Runs with PBEsol in GPAW are used to find the strain along [100] under uniaxial stress at which B2SbAs (Cm) reaches a minimum direct gap of 0.452 eV. A deviation of up to 0.010 eV is accepted. Calculations can be done for 0, +1, +2 and +3 % and for no other setting.

At 0 %, the first run yields 0.568 eV. The first run sat at the edge of the available settings. Its value came out too high. All remaining candidates lie on one side, and +1 % is next. It yields 0.526 eV. Drawing a straight line through the last two results gives about +2.8 %. The nearest setting we can use is +3 %. There the value is 0.411 eV. A straight line through the two latest points suggests +2.3 %. Running at +2 %, as close as the settings allow, gives 0.474 eV. The search ends without a match. Settings +2 % and +3 % are neighbours, and 0.452 eV falls between their results. Neither lies within the tolerance. Closest is +2 %, which gives 0.474 eV. Interpolating between the two results gives about +2.3 %.